Selecting from crystals that contain titanium by formation energy

Using CP2K 2026.2 with PBE, the workflow calculates the formation energy of 12 crystals that contain titanium one by one until it finds a value of -0.547 eV/atom, within 0.100 eV/atom.

The table below lists the volume per atom of each candidate, as known from earlier calculations.

| candidate | structure | volume per atom (Å³) |
|---|---|---|
| TiTaPb2O6 | Pmm2 | 13.06 |
| MgTiO3 | R-3 | 10.65 |
| SrZrTiSnO6 | F-43m | 13.45 |
| TiWSi2 | R-3m | 16.03 |
| HfTiRu2O8 | P2/m | 11.27 |
| TiAl2 | Fddd | 16.66 |
| HfTiC2 | Pmmn | 11.38 |
| Ti3Ga | P6_3/mmc | 16.44 |
| SrTi2SnO6 | P4/mmm | 12.35 |
| HfTi3Si8 | Amm2 | 14.94 |
| SrZrTiPbO6 | I-4 | 13.46 |
| TiSeO | half-Heusler | 15.76 |

Earlier results for crystals that contain titanium indicate that a larger volume per atom mostly goes with a higher formation energy, and the workflow uses this to choose among the candidates. Starting the search, HfTiRu2O8 is calculated first and gives -2.037 eV/atom. With the last result too low, SrZrTiPbO6 is chosen next for its larger volume per atom of 13.46 Å³. Its calculation gives -2.799 eV/atom. For SrZrTiPbO6 the value moved away from the target, which the rule of thumb did not predict. The volume per atom therefore does not decide the outcome alone, and the search continues. Since the result lies below the target, a crystal with a larger volume per atom is taken next: TiAl2, at 16.66 Å³, which gives -0.179 eV/atom. A straight line through the last two results puts the target at a volume per atom of about 16.21 Å³. Of the remaining candidates, TiWSi2 comes closest with 16.03 Å³, and it gives 0.000 eV/atom. Against the rule of thumb, the result for TiWSi2 lies further from the target than before, so the volume per atom does not account for everything. The search proceeds. With the last result too high, HfTi3Si8 is chosen next for its smaller volume per atom of 14.94 Å³. Its calculation gives -0.557 eV/atom. With this value the crystal meets the requirement, and no further candidates need to be calculated.